Looking for a lattice parameter a of 6.060 Å within 0.090 Å among 12 crystals of space group F-43m, calculating one candidate at a time with MS2 in GPAW.

For guidance, the mean atomic mass of each candidate, already known:

| candidate | mean atomic mass (u) |
|---|---|
| LiZrAlPd | 58 |
| ZrSiO4 | 31 |
| LiCd2Ge | 76 |
| HfSiO4 | 45 |
| Li2GaPt | 70 |
| Ca2LiGe | 40 |
| YMgAuPb | 129 |
| SiGeO4 | 27 |
| Li2GaPd | 48 |
| LiMg2Ge | 32 |
| TiMnIrGe | 92 |
| Li2GaIr | 69 |

Among crystals of space group F-43m, a higher mean atomic mass mostly goes with a smaller lattice parameter a in earlier results. We use that to guide the choice. First candidate: LiMg2Ge, with a lattice parameter a of 6.687 Å. The last result is above the target, so the search moves to a higher mean atomic mass. Li2GaPd, with 48 u, gives 6.031 Å. This is the crystal we were looking for, found after two runs.